### Searching crystals that contain oxygen for a given band gap

One at a time, 15 crystals that contain oxygen are calculated with revPBE+D3(BJ) in Quantum ESPRESSO until one has a band gap of 5.79 eV, within 0.20 eV. Before these calculations, each structure was relaxed using PBE.

The mean atomic mass of each candidate is already known and is listed below.

| candidate | structure | mean atomic mass (u) |
|---|---|---|
| SiO2 | C2/c | 20.0 |
| AlInO3 | R-3c | 38.0 |
| SnO2 | C2/c | 50.2 |
| MgIn2O4 | spinel | 45.4 |
| CaLi4B2O6 | Pnnm | 14.3 |
| In2O3 | R-3c | 55.5 |
| CdSiO3 | R32 | 37.7 |
| Si2N2O | Cmc2_1 | 20.0 |
| AlGa3Cu4O8 | P-3m1 | 38.6 |
| K2MgSnO4 | F-43m | 35.7 |
| AlBiO3 | Pmm2 | 56.8 |
| CdSnO3 | R32 | 55.8 |
| In2CO | P3m1 | 64.4 |
| RbBe2BO3F2 | R32 | 22.3 |
| MgZnO2 | Cmmm | 30.4 |

For crystals that contain oxygen, earlier results link a higher mean atomic mass with a smaller band gap in most cases. That trend steers the choice of candidate.

The search starts with AlInO3, whose band gap comes out at 2.05 eV. Since the value is too low, SiO2 is chosen for its lower mean atomic mass of 20.0 u. Its result is 5.84 eV. Having found the crystal that meets the target, the search stops after two runs.